For GaBPN (P3m1), the biaxial strain in the (0001) plane that gives a band gap of 0.326 eV, within 0.010 eV, is sought with PBEsol calculations in VASP 6.6.1. Runs can be made at 0, +1.2, +2.4 and +3.6 % and at no other settings.

At 0 %, the result is 0.439 eV. The first run used the extreme setting and gave a value that is too high, so only settings on one side remain. The next is +2.4 %, which gives 0.321 eV. That meets the target of 0.326 eV within tolerance. The search stops here, after two runs.